This memo describes a search for the biaxial strain in the (0001) plane at which BaTiO3 (R3m) has a volume per atom of 13.655 Å³, with a tolerance of 0.050 Å³. The calculations use revPBE in Quantum ESPRESSO. Only the following settings can be evaluated: -2, -1, 0, +1 and +2 %.

A first calculation at +1 % yields 14.154 Å³.

At this stage the result is too high. It is known that stretching a crystal usually gives it more volume. The search therefore moves to 0 %, where the value is 13.898 Å³.

A straight line through the last two runs reaches the target at about -0.9 %. The nearest available setting is -1 %, which gives 13.649 Å³.

This satisfies the tolerance, and the search is concluded.